Finding the biaxial strain in the (111) plane that gives Ir2Pb2O7 (Fd-3m) a target mean nearest-neighbour distance

At which biaxial strain in the (111) plane does Ir2Pb2O7 (Fd-3m) attain a mean nearest-neighbour distance of 2.0698 Å, within 0.0009 Å? PET-OMat-S+D3(BJ) calculations in UPET 0.3.1 address this. Within this study, simulations are restricted to -1, 0, +1 and +2 %.

The first run, at 0 %, gives 2.0659 Å.

At this stage the result is too low. It is known that stretching a crystal usually moves its atoms apart. The search therefore moves to +1 %, which yields 2.0698 Å.

This value is within the tolerance, and the search stops here after two runs.